At which share of Al replaced by In does the formation energy of ScAl3O6 (R3) come to −2.4543 eV/atom, within 0.0500 eV/atom? Calculations with PBEsol, carried out in VASP 6.6.1, are used to answer this. Runs are possible at 0, 33.3, 66.7 and 100 %, and at no intermediate or other setting.

At 100 %, the first calculation yields −2.1381 eV/atom.

The first run, at the extreme setting, gave a value that was too high, which leaves only one direction open. The run at 33.3 % comes next and yields −2.8180 eV/atom.

Taking the last two runs and assuming a straight line, the target is expected near 69 %. The nearest possible setting is 66.7 %, and it gives −2.4850 eV/atom.

The result agrees with the target of −2.4543 eV/atom within the tolerance, so the search is complete after three runs.

The runs described above are listed in the table below, in the order in which they were carried out.

\begin{tabular}{lr}
\hline
share replaced (\%) & formation energy (eV/atom) \\
\hline
100 & -2.1381 \\
33.3 & -2.8180 \\
66.7 & -2.4850 \\
\hline
\end{tabular}